Which of 9 films that contain nickel has a maximum atomic spin moment of 1.87 μB, within 0.09 μB? We calculate the maximum atomic spin moment for one candidate at a time, using PBE in SIESTA. The relaxation of the structures was done beforehand, with PBEsol. Earlier calculations give the density of states near the Fermi level for each candidate. They are listed in the table below.

| candidate | crystal structure | film | DOS within 0.2 eV of the Fermi level (states/eV per atom) |
|---|---|---|---|
| Fe2NiSi(110) | F-43m | 5.9 Å | 0.74 |
| Ni3Ru2(001) | – | 9 Å, Ru at the surface | 1.58 |
| MnFeNi2(100) | I-4m2 | 7.0 Å | 1.10 |
| Fe2NiRu(110) | P4/mmm | 6.3 Å | 1.56 |
| Ni2Cu(100) | I4/mmm | 3.7 Å | 1.24 |
| Co2Ni2Pt(11-20) | R3m | 5.1 Å | 1.33 |
| ScMnNi2P2(010) | Pmc2_1 | 20.6 Å | 0.61 |
| NiPd(11-20) | R-3m | 8.0 Å | 1.60 |
| FeNi3B4(010) | Amm2 | 7.1 Å | 0.43 |

For films that contain nickel, earlier results show that the density of states near the Fermi level and the maximum atomic spin moment mostly move in opposite ways. So a higher density of states near the Fermi level points to a smaller maximum atomic spin moment. I chose candidates with this in mind.

For Ni3Ru2(001), the first candidate, we get 0.52 μB. The value is too low, so the next crystal needs a lower density of states near the Fermi level. We try MnFeNi2(100) (1.10 states/eV per atom) and get 3.93 μB. A straight line through the last two results puts the target at a density of states near the Fermi level of about 1.39 states/eV per atom. Of the crystals left, Co2Ni2Pt(11-20) comes closest, at 1.33 states/eV per atom. It gives 1.95 μB. This result is within the tolerance, so the search is over. This is the crystal we wanted.